To find the biaxial strain in the (100) plane that brings the mean nearest-neighbour distance of Ge4Sn4Te7Se (Cm) to 2.870 Å (within 0.001 Å), I ran a series of PBEsol calculations with SIESTA. Only the following settings are available for the runs: -2.25, -1.5, -0.75 and 0 %.

A first calculation at −1.5 % comes out at 2.879 Å. At this point the result is too high. The physics helps here: stretching a crystal usually moves its atoms apart. So −2.25 % is the sensible next step, and it returns 2.870 Å. The result is within the tolerance around the target, which ends the search after two runs.